The aim is a minimum direct gap of 0.93 eV for Cd2Hg2Te3Se (R3m), within 0.05 eV, and the setting to vary is the thickness of a film with (11-20) faces. Each run is an r2SCAN calculation in VASP 6.6.1. For this question I work with the settings 4.6, 6.9, 9.3 and 11.6 Å only, because those are the ones at which a run can be done.

To start, I take 4.6 Å and get 1.81 eV. My first run used a setting at one end of the range, and the value came out too high. That leaves settings on one side only, so I try 6.9 Å next, which gives 1.25 eV. The value moved towards the target without reaching it, so I go further, to 9.3 Å. It gives 1.24 eV. The last step went the right way but not far enough, so I go on to 11.6 Å. This gives 0.90 eV. The result lies within the tolerance of the target, so I am done after four runs.